An elastic constant C12 of 34.2 GPa, within 7.0 GPa, is sought among 9 crystals of space group P3m1. Candidates are calculated one after another with SevenNet-0 in SevenNet 0.13.0.

The mean nearest-neighbour distance of every candidate is known from earlier calculations. It is listed in the following table.

| candidate | mean nearest-neighbour distance (Å) |
|---|---|
| GaBP2 | 2.06 |
| KAlTe2 | 2.77 |
| CrW2MoN4 | 2.12 |
| Al3AsP2 | 2.39 |
| Cd7HgTe2S6 | 2.61 |
| ZrSi3C4 | 1.92 |
| GaInCuAgO4 | 2.01 |
| Ge7Pb | 2.52 |
| TiNbCrN3 | 2.12 |

For crystals of space group P3m1, earlier results link a larger mean nearest-neighbour distance with a lower elastic constant C12 in most cases. The choice of the next candidate followed this rule. The search starts with GaInCuAgO4. The result is 88.7 GPa. The value is too high. The search moves to a larger mean nearest-neighbour distance. CrW2MoN4, with 2.12 Å, gives 296.1 GPa. For CrW2MoN4, the value went the wrong way. So the mean nearest-neighbour distance alone does not decide the result. The search goes on. With the value above the target, the search moved to KAlTe2, a crystal with a larger mean nearest-neighbour distance (2.77 Å), which gives 13.9 GPa. This is too low. A crystal with a smaller mean nearest-neighbour distance is next. This is Cd7HgTe2S6, with a mean nearest-neighbour distance of 2.61 Å. It gives 37.2 GPa. This crystal is therefore the one sought.